### Debye temperature of crystals that contain nitrogen: search for a target value

The task is to find which of 11 crystals that contain nitrogen has a Debye temperature of 470 K, within 20 K. The Debye temperature is calculated for one candidate at a time with PET-OMAD-S in UPET. Values of volume per atom for each candidate, from earlier calculations, are listed below.

| candidate | structure | volume per atom (Å³) |
|---|---|---|
| AlIn4N5 | R3m | 14.490 |
| Sc3InN4 | Pm-3m | 11.530 |
| ZrHf2Si3N8 | P1 | 11.595 |
| AlIn2As2N | I-4m2 | 21.693 |
| Sc2AlGaB2N6 | Cm | 10.186 |
| Sc3AlGaN5 | Cmcm | 10.366 |
| ZrWN | P4/nmm | 13.961 |
| Ta2MoN3 | P-6m2 | 10.387 |
| GaInN2 | Pmc2_1 | 13.327 |
| In4AsN3 | P-43m | 18.249 |
| In4As2PN | Pm | 23.875 |

In earlier results for crystals that contain nitrogen, volume per atom and Debye temperature mostly change in opposite directions. Candidates are chosen accordingly. Starting with In4As2PN, the result is 256 K. Since the value is below the target, In4AsN3 is chosen next for its smaller volume per atom of 18.249 Å³. It yields 290 K. Below target. Next is ZrWN, with a smaller volume per atom (13.961 Å³). Result: 298 K. Too low. Moving to a smaller volume per atom, the next run is Sc2AlGaB2N6 (volume per atom 10.186 Å³), with a result of 666 K. Fitting a straight line to the last two points, the target corresponds to a volume per atom near 12.197 Å³. ZrHf2Si3N8, at 11.595 Å³, is the nearest candidate left and yields 482 K. This meets the target of 470 K, so the search ends with this crystal after five runs.